Task: among 10 sheets that contain tungsten, find one with a minimum direct gap of 1.74 eV, within 0.04 eV. I compute one candidate at a time, using LDA in GPAW 26.7.0.

I start from the mean nearest-neighbour distances calculated earlier for each candidate.

```
candidate                           form  mean nearest-neighbour distance (Å)
W2TeS3                      single layer                               2.4297
WTe2                        single layer                               2.6882
WO2                         single layer                               2.0143
WS2                turned 180°, S over S                               2.3836
WSeS           parallel, S over a hollow                               2.4270
Cu2WS4                      single layer                               2.2330
WTeS              turned 180°, S over Te                               2.4944
WTeSe               parallel, Se over Te                               2.5725
WSe2       turned 180°, Se over a hollow                               2.5069
WMo3Se4S4                   single layer                               2.4175
```

For sheets that contain tungsten, I know from earlier results that the minimum direct gap is mostly smaller when the mean nearest-neighbour distance is larger. I pick candidates accordingly.

1. WTeSe comes first. It gives 1.00 eV.
2. That is below the target. Next is Cu2WS4, with a smaller mean nearest-neighbour distance of 2.2330 Å. Result: 2.00 eV.
3. Linear estimate: the target lies near a mean nearest-neighbour distance of 2.3213 Å. The closest remaining candidate is WS2 (2.3836 Å), which gives 2.00 eV.
4. Too high. Moving to a larger mean nearest-neighbour distance, the next choice is WSe2 (2.5069 Å), which yields 1.73 eV.

This crystal meets the target. Done after four runs.